I looked for the biaxial strain in the (0001) plane that brings the minimum direct gap of Sc2AlInO6 (R3) to 3.09 eV, within 0.03 eV, using PBE in GPAW and trying one setting after another. Runs are possible only at -2, -1, 0, +1 and +2 %, so that is the set of settings to choose from.

The first run, at 0 %, gave 3.48 eV. This was above the target, but with only one run I could not tell which direction to take, so I tried −1 % next and got 3.61 eV. A linear estimate from the last two runs gives roughly +3.0 %, and since +2 % is the nearest available setting, I ran that and obtained 3.09 eV. Since this lies within the tolerance, the search was complete after three runs.